**Among crystals of space group Imm2 that contain nitrogen, one with the right density**

The search covers 11 crystals of space group Imm2 that contain nitrogen, looking for one with a density of 11.339 g/cm³, within 0.200 g/cm³. Each candidate is calculated separately with SevenNet-0 in SevenNet. The following table lists the known mean atomic mass of each candidate.

| candidate | mean atomic mass (u) |
|---|---|
| ZrTiNbN3 | 45.67 |
| Sc2AlIn2N5 | 41.66 |
| VWN2 | 65.70 |
| Ga3AsN2 | 52.02 |
| As3N5 | 36.85 |
| AlGa3InN5 | 42.10 |
| Zr2TaNb2N5 | 61.92 |
| NaNO2 | 17.25 |
| Hf2Ti2NbC4N | 60.77 |
| Sc2AlGaInN5 | 37.15 |
| YSc2In2N5 | 47.85 |

The search is guided by earlier results for crystals of space group Imm2 that contain nitrogen, in which a higher mean atomic mass usually came with a higher density. For ZrTiNbN3, the first candidate, the result is 6.864 g/cm³. The value falls short, which calls for a higher mean atomic mass. Next comes VWN2, with 65.70 u, and it yields 11.382 g/cm³. This is the crystal the search was looking for, found after two runs.